# Finding the biaxial strain in the (001) plane that gives VCo2MoSi2 (Pmn2_1) the wanted volume per atom

We want the biaxial strain in the (001) plane at which VCo2MoSi2 (Pmn2_1) has a volume per atom of 11.933 Å³, within 0.020 Å³. The calculations for this are done with PET-MAD-S 1.6 in UPET 0.3.1. The available settings are -1.5, -0.75, 0, +0.75 and +1.5 %, and runs can only be done at these values.

At 0 %, the first calculation gives 12.039 Å³. Our result is too high, so we need to move the setting. We know that stretching a crystal usually gives it more volume. That points us to -0.75 %, which gives 11.924 Å³. This falls within the tolerance, so the search is finished.